In this example we had 12 films that contain oxygen and wanted to find one with an electron affinity of 6.834 eV, within 0.200 eV. We calculated the electron affinity with r2SCAN in GPAW, one candidate at a time. Before these calculations, the crystal structures had been relaxed with PBE. For each candidate, the band gap was available from earlier calculations, and we gathered these values into the table below.

| candidate | crystal structure | film | band gap (eV) |
|---|---|---|---|
| Y2O3(0001) | P-3m1 | 11.8 Å | 4.73 |
| TiO2(001) | P4_2/mnm | 5.9 Å | 3.10 |
| GeO2(100) | rutile | 6.7 Å | 2.63 |
| Li2ZrO3(010) | C2/c | 13.6 Å | 3.37 |
| HfSnO4(010) | P2_1/m | 7.0 Å | 3.38 |
| HfGeO4(100) | Cmmm | 13.1 Å | 1.47 |
| Mg3Si3Se2O7(001) | – | 7 Å, Se at the surface | 1.46 |
| Li2O(111) | antifluorite | 16.0 Å | 3.44 |
| Al2GaBiO6(0001) | – | 9 Å, Bi at the surface | 4.10 |
| LiAlO2(11-20) | R-3m | 8.5 Å | 4.20 |
| BeO(100) | P4_2/mnm | 4.6 Å | 6.08 |
| HfO2(100) | P4_2/nmc | 9.0 Å | 3.61 |

We used a trend seen in earlier results for films that contain oxygen: those with a larger band gap mostly had a smaller electron affinity. This guided which candidate we picked.

1. We started with Y2O3(0001). Its electron affinity was 1.909 eV.
2. We were below the target. Following the rule of thumb, we tried HfGeO4(100), whose band gap of 1.47 eV is smaller. The result was 6.839 eV.

Its result fell within the tolerance of the target, and we ended the search after two runs.